## Selecting from crystals that contain selenium by minimum direct gap

The task: find which of 12 crystals that contain selenium reaches a minimum direct gap of 1.24 eV, within 0.08 eV, calculating one candidate at a time with r2SCAN+D4 in VASP. Before these calculations, all structures had been relaxed with PBE+D3(BJ). For all candidates the mean atomic mass is known beforehand:

| candidate | structure | mean atomic mass (u) |
|---|---|---|
| Sb2Se3 | Pnma | 96.09 |
| Bi2Se3 | Pnma | 130.97 |
| InSe | P-6m2 | 96.90 |
| Sb2TeSeS | R3m | 96.43 |
| Sb4Se3S3 | Pmn2_1 | 82.01 |
| Al2SeS | P-6m2 | 41.25 |
| Ga2SeS | P3m1 | 62.62 |
| As2Se3 | Pnma | 77.35 |
| BiSbTeSe2 | R3m | 123.26 |
| Ga3InSe2S2 | P3m1 | 68.26 |
| In2Se3 | Pnma | 93.31 |
| Al2SeS | R3m | 41.25 |

Among crystals that contain selenium, a higher mean atomic mass mostly goes with lower values of minimum direct gap, according to earlier results. The search uses this. The first candidate is Sb2Se3, with a minimum direct gap of 1.02 eV. That is too low, so a crystal with a lower mean atomic mass comes next: In2Se3, with 93.31 u. It gives 1.25 eV. This is the crystal that was looked for, and the search ends.